## TiVSiGe (Pm) and biaxial strain in the (010) plane: a step-by-step search for a wanted density

Suppose we want the density of TiVSiGe (Pm) to be 5.960 g/cm³, within 0.008 g/cm³. At which biaxial strain in the (010) plane does this happen? We find out through calculations with LDA, run in CP2K 2026.2. Only -1.6, -0.8, 0, +0.8 and +1.6 % are available as settings for the runs, and any answer must be chosen from among them.

We begin with a first run at 0 %, which gives 6.009 g/cm³. Because the current value is too high, we need to push it the other way. Here a basic physical fact helps: stretching a crystal usually lowers its density. Following it, we choose +1.6 % and obtain 5.918 g/cm³. A straight line through the last two runs reaches the target at about +0.86 %. The nearest setting available is +0.8 %, and it gives 5.965 g/cm³. This is close enough to 5.960 g/cm³ to count as a match, so no further runs are needed. In total we made three runs.